Goal: among 9 crystals of space group I-4m2 that contain nitrogen, find one with a bulk modulus of 117 GPa (tolerance 3 GPa). Each candidate is calculated separately in UPET 0.3.1 at the PET-OMat-S level.

Listed here: mean nearest-neighbour distance for every candidate, taken from earlier calculations.

| candidate | mean nearest-neighbour distance (Å) |
|---|---|
| Ti2V2CN | 1.998 |
| Ga3As2N | 2.274 |
| AlGa2In2N5 | 2.004 |
| Al5As2N3 | 2.057 |
| Ga2InN3 | 2.014 |
| AlGa2PN2 | 2.038 |
| Al3As2N | 2.231 |
| Ga3B2N5 | 1.770 |
| In3As2N | 2.464 |

For crystals of space group I-4m2 that contain nitrogen, earlier results link a larger mean nearest-neighbour distance with a lower bulk modulus in most cases. Candidates are picked with this in mind.

For Ti2V2CN, taken first, the bulk modulus is 155 GPa.

Since the value is too high, a crystal with a larger mean nearest-neighbour distance is chosen next. This is Al3As2N, with 2.231 Å, and it gives 91 GPa.

Drawing a straight line through the two latest points gives a mean nearest-neighbour distance of roughly 2.136 Å. Al5As2N3, with 2.057 Å, is nearest and yields 119 GPa.

This crystal fits the target, and the search ends after three runs.